# Finding the biaxial strain in the plane normal to [001] that gives P (Cmce) a target volume per atom

The target here is a volume per atom of 17.58 Å³ for P (Cmce), accepted within 0.02 Å³. Runs at different values of the biaxial strain in the plane normal to [001] are calculated with PBE+D3(BJ) in the unnamed plane-wave code until one meets it. Calculations are possible at -2.15, -0.64, 0 and +0.54 %. Settings in between these values are not covered.

The search starts at −0.64 %, where the result is 17.49 Å³.

A result that is too low can be corrected with a known relation, namely that stretching a crystal usually gives it more volume. Following it, the search continues at +0.54 %, which gives 17.68 Å³.

A straight line through the last two runs reaches the target at about −0.08 %. The nearest available setting is 0 %, which gives 17.59 Å³.

The run at 0 % gives 17.59 Å³, which meets the target of 17.58 Å³. The search took three runs.